Among 11 crystals of space group P-42_1m that contain oxygen, we look for one with a volume per atom of 12.67 Å³, to within 0.10 Å³. Each candidate is calculated in turn with MACE-MPA-0+D3(BJ), using MACE 0.3.16.

The table below lists the known mean atomic mass of each candidate.

| candidate | mean atomic mass (u) |
|---|---|
| GeSnO4 | 43 |
| TiGeO4 | 31 |
| SnSiO4 | 35 |
| SiGeO4 | 27 |
| HfGeO4 | 53 |
| Al2TeO6 | 31 |
| La2Si3N4O3 | 39 |
| ZrGeO4 | 38 |
| KLaZrSnO6 | 48 |
| LuTaO4 | 70 |
| ZrSnO4 | 46 |

For crystals of space group P-42_1m that contain oxygen, earlier results suggest that where the mean atomic mass is higher, the volume per atom is mostly larger as well. That points us toward the next candidate. We start with GeSnO4, which gives 10.92 Å³. The result falls short of the target. Next comes HfGeO4, with a higher mean atomic mass of 53 u, and it gives 10.94 Å³. Too low. The next candidate, LuTaO4, has a higher mean atomic mass of 70 u and gives 12.74 Å³. This crystal satisfies the requirement, and we can stop after three runs.